Calculations with PBEsol in VASP 6.6.1 were used to establish the thickness of a film with (100) faces at which Si2GeC (Pmn2_1) attained a surface energy of 1.077 J/m², with a tolerance of 0.020 J/m². The grid of settings comprised 5.1, 6.8, 8.5 and 10.2 Å only.

The initial setting was 6.8 Å, giving 1.262 J/m².

A second run was needed to determine the direction, because the value was too high. At 8.5 Å it gave 1.206 J/m².

Since the previous step was in the correct direction but too small, a run at 10.2 Å, further along, was carried out. It yielded 1.079 J/m².

This was within the tolerance, and the search ended.